At which biaxial strain in the (010) plane does the density of ZrO2 (P2_1/c) reach 5.667 g/cm³, within 0.005 g/cm³? We answer this with PET-OMat-S calculations in UPET. Keep in mind that runs can be done at -1.5, -1, -0.5 and 0 % and nowhere in between.

At -0.5 %, the first result is 5.696 g/cm³. The value is too high. Since stretching a crystal usually lowers its density, the next setting to try is 0 %, which gives 5.665 g/cm³.

The result is within the tolerance, so no more runs are needed. The search took two runs. For exactly 5.667 g/cm³, interpolation between the runs gives about -0.032 %.